# Finding the biaxial strain in the (0001) plane that gives TiCrSiN (R3m) the wanted in-plane stress

The question here is at which biaxial strain in the (0001) plane the in-plane stress of TiCrSiN (R3m) reaches -5.397 GPa, within 0.500 GPa. I answer it with calculations using PBEsol in VASP. The setup allows runs at -2, -1, +1 and +2 %, with no settings in between or beyond these.

The first run, at -1 %, gives -2.808 GPa. The value so far is too high. Since more stretching needs more tensile stress, the next run moves to -2 %, which gives -5.731 GPa.

That is close enough to the target of -5.397 GPa, and the search stops after two runs. To reach exactly -5.397 GPa, the interpolation between runs suggests about -1.89 %.